Control of the in-plane stress of SiC (P3m1) by the biaxial strain in the (10-10) plane

For SiC (P3m1), the biaxial strain in the (10-10) plane is sought at which the in-plane stress comes to 12.6 GPa within 1.0 GPa. The runs use PBEsol in Quantum ESPRESSO. Calculations are available only at the following settings: -2.4, -1.2, +1.2 and +2.4 %.

The run at −1.2 % comes first and gives −6.9 GPa. The value so far is too low. Since more stretching needs more tensile stress, the next run uses +2.4 %, which gives 12.1 GPa. This is within the tolerance, which ends the search after two runs.